Target: a Young's modulus of 42.5 GPa ± 10.0 GPa, among 14 crystals that contain oxygen. Each Young's modulus is calculated individually with LAK in VASP 6.6.1.

Previous calculations provide the volume per atom of every candidate, as listed below.

```
candidate,structure,volume per atom (Å³)
BaSn2PbO6,Fm-3m,14.12
KNbO3,R3m,13.38
MgO,rock salt,9.28
BeSeO4,I-4,12.85
TiSiO4,F-43m,20.70
HfSi2GeO8,Immm,9.48
BeTeO4,I-4,14.88
ZrSnO3,cubic perovskite,14.71
MgSnO3,cubic perovskite,12.77
WO3,ReO3 type,13.89
TiGeO3,cubic perovskite,11.87
SrSnO3,cubic perovskite,13.58
ZrO2,fluorite,11.29
BaSnO3,cubic perovskite,14.46
```

For crystals that contain oxygen, earlier results link a larger volume per atom to a lower Young's modulus in most cases. This trend guides which candidate is tried next.

Starting with MgO, we obtain a Young's modulus of 327.4 GPa. Since the value is too high, we choose BeTeO4, whose volume per atom is larger at 14.88 Å³. The result is 44.3 GPa. The search therefore ends here, with this crystal as the one sought.